Among 9 crystals of space group P4/mmm, one with a shear modulus of 18 GPa, within 3 GPa, is sought. Calculations use PET-OMat-S in UPET 0.3.1, for one candidate at a time. For each candidate, the volume per atom is known from earlier work. The table collects these results.

| candidate | volume per atom (Å³) |
|---|---|
| BaNa2IN | 27.32 |
| BaZrAl2O6 | 10.78 |
| Ni2CN | 8.40 |
| TiAl2Ag | 16.25 |
| HfTi3Nb2N6 | 10.52 |
| Nb5WMo4 | 16.97 |
| Ta2WMo3 | 16.54 |
| SrCoCO2 | 12.03 |
| MnFe2Pd3 | 14.21 |

For crystals of space group P4/mmm, a larger volume per atom mostly goes with a lower shear modulus. The search uses this trend to pick candidates. For HfTi3Nb2N6, the first candidate, the shear modulus is 131 GPa. Too high. The next candidate should have a larger volume per atom. BaNa2IN, at 27.32 Å³, gives 19 GPa. The crystal matches the target within the tolerance. The search ends.